### Screening films with (001) faces that contain germanium for a target work function

The question here is which of 12 films with (001) faces that contain germanium has a work function of 4.39 eV, within 0.03 eV, where the work function is calculated with PBEsol in GPAW one candidate at a time.

Below is the mean nearest-neighbour distance of every candidate as obtained in earlier calculations.

| candidate | crystal structure | film | mean nearest-neighbour distance (Å) |
|---|---|---|---|
| Ta3Si2Ge4(001) | C222 | 13.4 Å | 2.613 |
| Pt4Si2GeSn(001) | – | 7 Å, Sn at the surface | 2.426 |
| ZrGe(001) | rock salt | 5.4 Å | 2.735 |
| TaSiGe(001) | C2 | 6.7 Å | 2.609 |
| TiRu2WGe2(001) | – | 12 Å, W at the surface | 2.584 |
| NiRuGe2(001) | P2_1 | 14.2 Å | 2.395 |
| Mn2AlGaGe2(001) | – | 12 Å, Ga at the surface | 2.568 |
| MoGe2(001) | Pnma | 17.1 Å | 2.573 |
| ZrAgGe(001) | I4/mmm | 7.2 Å | 2.740 |
| TaGe2(001) | Fddd | 11.1 Å | 2.594 |
| CoPdSiGe(001) | P2_1 | 9.4 Å | 2.348 |
| Ge3Sn4(001) | C2/m | 18.4 Å | 2.845 |

Since earlier results for films with (001) faces that contain germanium show that those with a larger mean nearest-neighbour distance mostly have a smaller work function, we let the mean nearest-neighbour distance guide which candidate comes next.

The search begins with Mn2AlGaGe2(001), at 4.83 eV. Because the result is too high, we choose ZrAgGe(001) next, whose mean nearest-neighbour distance of 2.740 Å is larger. Its value is 3.85 eV. Fitting a straight line through the two most recent results gives a mean nearest-neighbour distance of about 2.645 Å, and the nearest remaining candidate, Ta3Si2Ge4(001) at 2.613 Å, yields 4.39 eV. This is the crystal we were looking for, so the search ends here, after three runs.